**Which of the crystals that contain cobalt has the wanted density**

This page tracks a search among 12 crystals that contain cobalt. The goal is a density of 6.126 g/cm³, give or take 0.200 g/cm³. Candidates are calculated one by one with PBE in VASP. The table below gives the known mean atomic mass of each candidate.

```
candidate    structure  mean atomic mass (u)
CoAg2Sn           Pmm2                 98.35
Co2SeC          Pmn2_1                 52.21
Mn5Co3Pt2       P4/mmm                 84.16
Fe3Co2Ni          Cmmm                 57.35
Ta4Al3Co8Ag     I4/mmm                 86.50
SrCo2Ge2        I4/mmm                 70.15
Co4N             P-43m                 49.95
MnFe2Co           P3m1                 56.39
YCoO3             Pnma                 39.17
CoNiSi4           Pmmn                 38.33
Co4RuSi10         C2/m                 41.18
CoCuRu2          P-6m2                 81.15
```

Earlier results for crystals that contain cobalt show a trend. Those with a higher mean atomic mass mostly have a higher density. We use this to guide the choice. The first candidate is Mn5Co3Pt2. Its density comes out as 10.801 g/cm³. The result is above the target. The next candidate should have a lower mean atomic mass. We take YCoO3, whose mean atomic mass is 39.17 u, and get 6.208 g/cm³. This crystal matches the target within the tolerance. The search is done.